**Screening barium-doped crystals by maximum gap near the Fermi level**

The search looks among 11 barium-doped crystals for one with a maximum gap near the Fermi level of 4.451 eV ± 0.200 eV. Candidates are calculated one by one with PBEsol in GPAW 26.7.0.

Earlier calculations already provide the change in volume per atom for each candidate. These values are:

```
candidate  crystal structure                      defect  change in volume (%)
Rb2SnBr6               Fm-3m  Ba-doped, cell of 36 atoms                  −1.5
K3ZnH5                I4/mcm  Ba-doped, cell of 36 atoms                  −0.2
Cs3RbF4                Pm-3m  Ba-doped, cell of 32 atoms                   3.5
SrB4S7                Pmn2_1  Ba-doped, cell of 48 atoms                   0.9
SrTiO3      cubic perovskite  Ba-doped, cell of 40 atoms                   0.8
K3LiGe4                 Pnma  Ba-doped, cell of 32 atoms                  −0.9
CsKH2F4                 I422  Ba-doped, cell of 32 atoms                   7.1
NaF                rock salt  Ba-doped, cell of 32 atoms                  10.7
KLaO2                   R-3m  Ba-doped, cell of 28 atoms                   1.5
RbMgH3      cubic perovskite  Ba-doped, cell of 40 atoms                   2.1
KMgH3       cubic perovskite  Ba-doped, cell of 40 atoms                   3.1
```

Among barium-doped crystals, a larger change in volume per atom has mostly gone with a larger maximum gap near the Fermi level in earlier results, and the search uses this as a guide.

For Ba-doped SrTiO3, the first candidate, the maximum gap near the Fermi level comes out at 1.840 eV. Since the value is below the target, the next candidate has a larger change in volume per atom: Ba-doped CsKH2F4 at 7.1 %, giving 6.241 eV. A linear estimate from the last two results points to a change in volume per atom near 4.5 %. The closest remaining candidate is Ba-doped Cs3RbF4, at 3.5 %, with 4.939 eV. Joining the last two results by a straight line gives a change in volume per atom of roughly 2.2 %. Among those left, Ba-doped RbMgH3 is nearest at 2.1 %. It yields 2.077 eV. Linear estimate from the last two results: a change in volume per atom of about 3.3 %. Nearest remaining candidate: Ba-doped KMgH3 (3.1 %). Result: 2.297 eV. With five runs completed, the results and the guiding rule narrow the change in volume per atom of the wanted crystal to the range from 3.1 % to 3.5 %. The candidate list contains no untried crystal in this range, so the search ends here. The nearest result was 4.939 eV, for Ba-doped Cs3RbF4.